**CaF2 (fluorite): dependence of the volume per atom on strain along [111] under uniaxial stress**

Target: a volume per atom of 14.090 Å³ (tolerance 0.004 Å³) for CaF2 (fluorite), adjusted through the strain along [111] under uniaxial stress. Method: MACE-MPA-0, MACE 0.3.16. The computed settings are restricted to -1, -0.5, 0, +0.5 and +1 %.

A first run was made at 0 %. It gives 14.114 Å³. The value obtained so far is too high, and stretching a crystal usually gives it more volume. The search therefore moved to -1 %, where the result is 14.071 Å³. A linear estimate based on the last two runs gives about -0.56 %. Of the available settings, -0.5 % is closest. It yields 14.092 Å³. The result at -0.5 %, 14.092 Å³, lies within the tolerance, so the search ends after three runs.

Table of all runs, in order of execution:

```
strain (%),volume per atom (Å³)
0,14.114
-1,14.071
-0.5,14.092
```